We search for the biaxial strain in its plane at which the mean nearest-neighbour distance of NbMoSe4 (single layer) equals 2.5338 Å within 0.0008 Å, using PBEsol in VASP 6.6.1. Runs can only be done at -1.6, -0.8, 0, +0.8 and +1.6 %. Nothing in between is available.

Starting at 0 %, the calculation returns 2.5389 Å.

So far the result is too high. It is known that stretching a crystal usually moves its atoms apart. This points to -0.8 % as the next setting, and it gives 2.5344 Å.

This lies within the tolerance, and the search ends.